Worked example: finding the biaxial strain in the (110) plane at which LiCl (rock salt) reaches a chosen band gap

Here is a search problem. For LiCl (rock salt), at which biaxial strain in the (110) plane does the band gap come to 8.399 eV within 0.030 eV? The runs use G0W0@PBEsol in VASP. Keep in mind that the geometries come from an earlier relaxation with PBEsol. Only the settings 0, +1.5, +3 and +4.5 % are open to us, so we work with these.

Run one is at +1.5 % and yields 8.805 eV. That is too high. From one run we cannot tell which way to go, so we try 0 % next. It gives 9.000 eV.

Using a linear estimate through the last two points gives about +4.6 %. The nearest setting is +4.5 %, and there the value is 8.392 eV. That is within the tolerance of the target, so no further runs are needed.